## Worked example: the strain along [111] under uniaxial stress at which ScIn3 (Cu3Au type) reaches a given mean nearest-neighbour distance

Worked exercise: using PBEsol in Quantum ESPRESSO 7.5, determine the strain along [111] under uniaxial stress for which the mean nearest-neighbour distance of ScIn3 (Cu3Au type) equals 3.13 Å to within 0.01 Å. We are restricted to the settings -3.6, -2.4, -1.2 and 0 %, since runs are possible at these and at no others.

A first calculation at 0 % yields 3.15 Å.

Our value is too high at this stage. Since stretching a crystal usually moves its atoms apart, the next setting to try is −1.2 %, and it gives 3.13 Å.

This lies within the tolerance, so we are finished after two runs.